### Finding a crystal with the wanted band gap among films that contain mercury

Out of 10 films that contain mercury, I wanted one whose band gap came to 0.431 eV within 0.060 eV. I ran PBE calculations in GPAW, one candidate after another.

Values of mean nearest-neighbour distance for all candidates were available from earlier calculations, as follows:

```
candidate	crystal structure	film	mean nearest-neighbour distance (Å)
CdHgTeS(11-20)	R3m	6.7 Å	2.6107
HgSe(10-10)	P3_221	8.7 Å	2.5199
Mg4Hg2Sn3(111)	–	12 Å, Hg at the surface	2.8761
HgTe(110)	zinc blende	11.7 Å	2.8295
InHg(11-20)	R-3m	11.1 Å	3.0869
Hg3TeSe2(110)	–	7 Å, Se at the surface	2.7265
Ba2SrHg3(110)	–	8 Å, Ba at the surface	3.4163
HgAs2O6(11-20)	P-31m	9.9 Å	1.8626
CdHg2Te2S(11-20)	P3m1	4.5 Å	2.6456
Hg2SeS(10-10)	P6_3mc	11.3 Å	2.5625
```

Among films that contain mercury, earlier results showed mean nearest-neighbour distance and band gap mostly moving in opposite directions: a larger mean nearest-neighbour distance usually meant a smaller band gap. This guided the choice.

First I calculated Ba2SrHg3(110). Its band gap was 0.000 eV. Too low, so I moved to a smaller mean nearest-neighbour distance and tried InHg(11-20), whose mean nearest-neighbour distance is 3.0869 Å. The result was 0.000 eV. The result was below the target, so the next candidate needed a smaller mean nearest-neighbour distance. I chose HgTe(110) (2.8295 Å), which gave 0.409 eV. That matched the target of 0.431 eV within the tolerance, which made this crystal the answer.